**Finding the biaxial strain in the (001) plane that gives WO3 (P4/nmm) a chosen volume per atom**

We want to find the biaxial strain in the (001) plane at which WO3 (P4/nmm) has a volume per atom of 14.215 Å³, within 0.020 Å³. To find it, we use calculations with r2SCAN, carried out in VASP. Calculations are available only at the following settings: -1.6, -0.8, 0, +0.8 and +1.6 %.

A first run at 0 % yields 13.955 Å³. The value so far is too low. Since stretching a crystal usually gives it more volume, the next setting should lie on the side this indicates, so we try +0.8 %. It gives 14.081 Å³. Taking the last two runs and joining them with a straight line, we expect the target at roughly +1.65 %. The closest available setting, +1.6 %, gives 14.219 Å³. That is close enough to 14.215 Å³, and the search stops after three runs.